This search uses revPBE+D3 in GPAW to find the biaxial strain in the (001) plane at which RbKIBr (P4/mmm) reaches a band gap of 4.085 eV within 0.009 eV. The calculations can only be run at the following settings: 0, +1.2, +2.4 and +3.6 %.

The first run, at 0 %, gives 4.152 eV. We started at the edge of the range of settings. That result was too high, which left only the settings on one side as candidates. Of these, +2.4 % came next, with a result of 4.059 eV. A straight line through the last two runs reaches the target at about +1.7 %. The nearest available setting is +1.2 %, which gives 4.104 eV. Here the search stops without success. Settings +1.2 % and +2.4 % sit next to each other, and their results fall on either side of 4.085 eV, but neither is close enough. The nearer one is +1.2 %, which gave 4.104 eV. Drawing a straight line between the two results puts the target at roughly +1.7 %.

The table below lists every run described above, in the order in which it was made.

<table>
<tr><th>strain (%)</th><th>band gap (eV)</th></tr>
<tr><td>0</td><td>4.152</td></tr>
<tr><td>2.4</td><td>4.059</td></tr>
<tr><td>1.2</td><td>4.104</td></tr>
</table>